The aim is the strain along [001] under uniaxial stress at which TiMo (Cmmm) has a volume per atom of 15.86 Å³ (tolerance 0.01 Å³). Runs were done with r2SCAN+rVV10 in VASP 6.6.1. Only -1.5, 0, +1.5 and +3 % can be run, and nothing in between.

A first run at 0 % yields 15.74 Å³. The last value is too low, and stretching a crystal usually gives it more volume. The next setting is therefore +3 %, with a result of 15.86 Å³. This meets the target within the tolerance. Total: two runs.